Which of 11 films with (110) faces reaches an ionisation energy of 7.1 eV, within 0.1 eV? To answer this, the ionisation energy is computed with r2SCAN in VASP 6.6.1 for one candidate at a time.

The following table gives the band gap of the candidates, taken from calculations made earlier.

```
candidate     crystal structure              film  band gap (eV)
AlAs(110)           zinc blende             8.1 Å            1.5
Si3Ge(110)                 Cmcm  19.0 Å, H-capped            0.9
SrC2(110)                I4/mmm             8.7 Å            2.1
NaNO2(110)                 Imm2            12.1 Å            2.8
MgSnAs2(110)              I-42d             6.5 Å            0.7
ZnSnAs2(110)              I-42d             8.3 Å            0.7
LiF(110)              rock salt             7.2 Å            7.0
NbVO4(110)               I4_1md             4.7 Å            0.8
Cs2SiF6(110)              Fm-3m             9.4 Å            7.4
RbKIBr(110)              P4/mmm             3.5 Å            4.8
BP(110)             zinc blende            20.8 Å            0.6
```

Earlier results for films with (110) faces indicate that a larger band gap mostly goes with a higher ionisation energy, and the workflow uses this to choose among the candidates.

For MgSnAs2(110), the first crystal calculated, the ionisation energy is 5.3 eV. With the last result too low, RbKIBr(110) is chosen next for its larger band gap of 4.8 eV. Its calculation gives 5.9 eV. The result falls short of the target, so the search moves to Cs2SiF6(110), whose band gap of 7.4 eV is larger. It gives 8.2 eV. The linear estimate from the last two results is a band gap of about 6.2 eV. Among those left, LiF(110) lies closest (7.0 eV) and gives 7.6 eV. The search finishes without success after four runs. The computed values, read together with the selection rule, narrow the expected band gap to the range from 4.8 eV to 7.0 eV, and no candidate that has not yet been run lies within it. The closest of the completed calculations was for LiF(110), which gave 7.6 eV.